### GaCuS2 (I-42d): biaxial strain in the (110) plane required for a target volume per atom

Calculations with PBEsol in Quantum ESPRESSO serve to find the biaxial strain in the (110) plane at which the volume per atom of GaCuS2 (I-42d) equals 17.704 Å³ within 0.040 Å³. Calculations are available only at -3.6, -2.4, -1.2 and 0 %.

The search starts at 0 %, which gives 18.226 Å³.

It is known that stretching a crystal usually gives it more volume. As the current value is too high, the next run uses −1.2 % and gives 17.965 Å³.

A straight line through the last two runs reaches the target at about −2.4 %. The nearest available setting, −2.4 %, gives 17.708 Å³.

The search thus ends after three runs, the target of 17.704 Å³ being met within the tolerance.

Each run described above appears in the table below, in the order carried out.

\begin{tabular}{lr}
\hline
strain (\%) & volume per atom (Å³) \\
\hline
0 & 18.226 \\
-1.2 & 17.965 \\
-2.4 & 17.708 \\
\hline
\end{tabular}